# Sifting through crystals that contain oxygen for a given degree of spin polarisation near the Fermi level

Among 11 crystals that contain oxygen, the aim is one with a degree of spin polarisation near the Fermi level of 72.92 %, give or take 4.00 %. The degree of spin polarisation near the Fermi level is calculated with RPBE in SIESTA for one candidate after another. Before these calculations, the crystal structures had been relaxed with PBE. The table below lists the mean atomic mass of each candidate, known beforehand.

| candidate | structure | mean atomic mass (u) |
|---|---|---|
| Co2PbCO | Fmmm | 71 |
| BaSrRu2O6 | P4/mmm | 52 |
| NiO | rock salt | 37 |
| VCrO3 | R-3 | 30 |
| Sr2ZrRuO6 | P4/mmm | 46 |
| ScMnO3 | R-3c | 30 |
| VWO4 | Cmmm | 50 |
| TiNbO4 | I-4m2 | 34 |
| SrRuO3 | Imma | 47 |
| La2AlFeO6 | P4/mmm | 46 |
| SrCo2CO | Fmmm | 47 |

Earlier results for crystals that contain oxygen show that those with a higher mean atomic mass mostly have a lower degree of spin polarisation near the Fermi level, which helps guide the choice.

Starting with SrCo2CO, the calculation gives 1.58 %. Below the target, then. Next in line is VCrO3, chosen for its lower mean atomic mass of 30 u, and it gives 99.99 %. By a linear estimate from the last two results, the target lies near a mean atomic mass of 35 u. The closest remaining candidate is TiNbO4, at 34 u, which yields 76.49 %. That matches the target of 72.92 %, so this crystal is the one sought.